Let's find a crystal among 11 crystals of three elements whose maximum zone-centre phonon frequency without LO shift is 216.9 cm⁻¹, within 10.0 cm⁻¹. We run MACE with MACE-MPA-0 on one candidate at a time.

We don't have to calculate the mean atomic mass. It is already known for all candidates:

| candidate | structure | mean atomic mass (u) |
|---|---|---|
| HfWSi4 | P2/c | 79 |
| SrMnPb2 | I4/mmm | 139 |
| Fe5NiPt2 | Cmmm | 91 |
| NbCo2Ir | P4/mmm | 101 |
| Si4Ge5Pb | R3m | 68 |
| TiTaSi2 | P2_1/m | 71 |
| HfMoN2 | P-3m1 | 76 |
| GeSn2C | R3m | 81 |
| NbSO | Pmn2_1 | 47 |
| Mg5CuO6 | P2/m | 23 |
| Mn2NiHg3 | P4/mmm | 128 |

We can use a trend from earlier results: among crystals of three elements, when the mean atomic mass goes up, the maximum zone-centre phonon frequency without LO shift mostly goes down. So when the maximum zone-centre phonon frequency without LO shift should be lower, we pick a candidate whose mean atomic mass is higher.

We begin with Si4Ge5Pb. The calculation gives 395.7 cm⁻¹.

Too high. NbCo2Ir, whose mean atomic mass is 101 u, is higher in mean atomic mass and gives 216.4 cm⁻¹.

This is the crystal we were looking for, so the search ends here.